We search 13 crystals that contain calcium for one with a longitudinal speed of sound of 4.6 km/s, within 0.1 km/s, computing candidates one by one with SevenNet-0 in SevenNet.

The candidates and their known mean atomic masses are as follows.

```json
[
  {"candidate": "SrCaRu2O6", "structure": "Imm2", "mean atomic mass (u)": 42.58},
  {"candidate": "Sr5CaGeSnO2", "structure": "Amm2", "mean atomic mass (u)": 70.15},
  {"candidate": "Ca2WTeO8", "structure": "I-4", "mean atomic mass (u)": 43.30},
  {"candidate": "CaCuO2", "structure": "P4/mmm", "mean atomic mass (u)": 33.91},
  {"candidate": "Ca3Ta4SnO14", "structure": "R-3m", "mean atomic mass (u)": 53.94},
  {"candidate": "Ca3InO", "structure": "Pm-3m", "mean atomic mass (u)": 50.21},
  {"candidate": "Ca8Bi3SbO2", "structure": "Amm2", "mean atomic mass (u)": 78.67},
  {"candidate": "Sr2CaO3", "structure": "P-3m1", "mean atomic mass (u)": 43.89},
  {"candidate": "SrCaPd8Sn4", "structure": "I422", "mean atomic mass (u)": 103.85},
  {"candidate": "SrCaHf2O6", "structure": "Amm2", "mean atomic mass (u)": 58.07},
  {"candidate": "Ca2LuRuO6", "structure": "C2/m", "mean atomic mass (u)": 45.22},
  {"candidate": "Ca3GeS", "structure": "Pm-3m", "mean atomic mass (u)": 44.98},
  {"candidate": "Ca2Eu2As2O", "structure": "I4/mmm", "mean atomic mass (u)": 78.56}
]
```

Earlier results for crystals that contain calcium show that those with a higher mean atomic mass mostly have a lower longitudinal speed of sound. This guides the choice of candidates.

We start with Sr2CaO3, which gives 6.0 km/s. With the result too high, we turn to Sr5CaGeSnO2, which has a higher mean atomic mass (70.15 u). Result: 4.1 km/s. The linear estimate from the last two results is a mean atomic mass of about 63.24 u. SrCaHf2O6, with 58.07 u, is nearest among those left and gives 5.4 km/s. In short, no crystal was found for the target of 4.6 km/s after three runs. Judging by the results and the search rule, the mean atomic mass should lie between 58.07 u and 70.15 u, and no candidate left untried lies there. The closest so far is Sr5CaGeSnO2's 4.1 km/s.